Locating the strain along the line at right angles to a shortest lattice vector under uniaxial stress at which ZrHfO4 (single layer) attains a required minimum direct gap

Using GPAW with PBE, we determined which strain along the line at right angles to a shortest lattice vector under uniaxial stress brings the minimum direct gap of ZrHfO4 (single layer) to 4.61 eV, allowing a deviation of 0.01 eV. All calculations used structures that had been relaxed beforehand with PBEsol. Runs are available at -1, 0, +1 and +2 % and at no other settings.

Starting at 0 %, we obtain 4.73 eV. The value is too high. A further run at +2 % was needed to determine the direction of the trend, and gives 4.61 eV. This lies within the tolerance, and the search ends here.